**Finding a crystal with a chosen formation energy among crystals that contain sulfur**

Among 11 crystals that contain sulfur, the aim is to find one whose formation energy is -2.53 eV/atom, within 0.08 eV/atom. Each candidate is calculated in turn with SCAN using VASP.

The table below gives the mean atomic mass of every candidate, which is known in advance.

| candidate | structure | mean atomic mass (u) |
|---|---|---|
| Zr2CdHgS6 | R32 | 69 |
| Al2CdS4 | I-4 | 42 |
| LuScAl2S6 | P2_1/c | 47 |
| Ge2SeS | Pmm2 | 64 |
| Ge2Sn2Se3S | R-3m | 81 |
| Sr2SO5 | C2/m | 36 |
| Pb2SO5 | C2/m | 66 |
| Ca4TeS3 | Pm-3m | 48 |
| NiS | NiAs type | 45 |
| Cd3TeSeS | P3m1 | 96 |
| SnS | P4_2/mmc | 75 |

Among crystals that contain sulfur, a higher mean atomic mass has mostly gone with a higher formation energy in earlier results, and the search uses this as a guide.

The first candidate is Zr2CdHgS6, with a formation energy of -1.16 eV/atom. Since the value is too high, the search turns to a lower mean atomic mass, choosing Al2CdS4 (42 u). It gives -1.18 eV/atom. The result is above the target. The next candidate, Sr2SO5, has a lower mean atomic mass of 36 u and gives -2.57 eV/atom. Since the value is within the tolerance, this crystal is the answer, and no further crystals need to be checked.